**Tuning the mean nearest-neighbour distance of KLaZr2Se6 (P4/mmm) by pressure**

At what pressure would the mean nearest-neighbour distance of KLaZr2Se6 (P4/mmm) reach 2.79 Å, within 0.01 Å? Calculations with r2SCAN in the unnamed plane-wave code were used to find out. Only a fixed set of settings was available for the simulations: 0, 1.5, 3, 4.5 and 6 GPa.

A first calculation at 0 GPa yielded 2.81 Å. With the current value too high, the search drew on a basic fact: pressure usually brings the atoms closer together. Following it, the next run was made at 3 GPa and gave 2.77 Å. Fitting a straight line to the last two runs gave an estimate of about 1.5 GPa. The closest available setting was 1.5 GPa, and it yielded 2.79 Å. That settled it. The result lay within the tolerance, and three runs had been enough.

The table that follows records all the runs in the order they took place.

```
pressure (GPa)  mean nearest-neighbour distance (Å)
0                                              2.81
3                                              2.77
1.5                                            2.79
```